For In5AsP4 (Imm2) we set out to find the strain along [010] under uniaxial stress at which its transverse strain reaches -0.8 %, within 0.1 %, by calculation with GFN1-xTB in tblite. Our runs are restricted to -3, -1.5, +1.5 and +3 %, which means any answer must come from among these points.

A first run at +3 % yielded -1.0 %. Since a crystal that is stretched in one direction usually shrinks across it, and the value found so far was too low, the search shifted to +1.5 %, where the result was -0.5 %. The search ended without a setting that meets the tolerance. The target of -0.8 % lies between the results for the neighbouring settings +1.5 % and +3 %, but neither comes close enough, and the nearer of the two is +3 % with -1.0 %. A straight line between the two results reaches the target at about +2.4 %.